### Identification of a crystal with the required elastic constant C11 among crystals that contain aluminium

From 12 crystals that contain aluminium, a crystal with an elastic constant C11 of 106.73 GPa, within 5.00 GPa, is to be found. Candidates are calculated singly with PET-OMat-S in UPET.

Earlier calculations give the following values of formation energy for the candidates.

```
candidate,structure,formation energy (eV/atom)
ScAlCdAg,F-43m,-0.22
AlSb2P3,P-3m1,0.01
Al3CoNiPt,P4mm,-0.72
Al4CuRu,R-3m,-0.26
ZnAl4Pd,I422,-0.27
Al3Ni2Ru,P4/mmm,-0.67
Al4GaP5,R3m,-0.59
Al5CoAg2,P-3m1,-0.10
Al3Cu2Ag,P4/mmm,-0.12
Al6CoCuMo,I4mm,-0.05
Al2GaAs2N,P3m1,-0.28
Al2B3Sb5,R3m,0.34
```

The choice is guided by a trend seen in earlier results for crystals that contain aluminium: as the formation energy rises, the elastic constant C11 mostly falls. The search starts with ScAlCdAg, for which 84.73 GPa is obtained. Too low. A lower formation energy is chosen next, that of Al2GaAs2N (-0.28 eV/atom), which yields 108.77 GPa. This crystal is therefore the one that was sought, and the search ends.